We seek, among 13 crystals that contain yttrium, a crystal whose bulk modulus is 96 GPa to within 5 GPa. Each candidate is calculated in turn using PET-OMAD-S in UPET.

For each candidate, the formation energy from earlier calculations is:

```
candidate  structure  formation energy (eV/atom)
Y3Sc4N7           Cm                     -1.9519
LuYBiAs          R3m                     -1.0891
YSc2N3          C2/m                     -1.9788
YSc6InN8        Cmmm                     -1.7481
YIn3N4         Pm-3m                     -0.3303
Y2InN3          Immm                     -1.1914
Y6ScGaN8        C2/m                     -1.6331
Y3ZnTl2        P-3m1                     -0.4348
YSc2N3        I4/mmm                     -1.9648
YCuAs2        P4/nmm                     -0.8746
LaY3S4         Pm-3m                     -2.0989
YInCu2       Heusler                     -0.3510
Y3Sc2GaN6       P3m1                     -1.5993
```

For crystals that contain yttrium, earlier results indicate that the bulk modulus is mostly lower where the formation energy is higher. The choice of candidates follows this trend.

We begin with YSc6InN8 and obtain 192 GPa. The result exceeds the target. We therefore choose Y3ZnTl2, whose formation energy is higher (-0.4348 eV/atom), and obtain 61 GPa. The line through the two most recent results reaches the target near a formation energy of -0.7857 eV/atom. We take YCuAs2 (-0.8746 eV/atom) and obtain 94 GPa. The condition is satisfied, and the search is complete after three runs.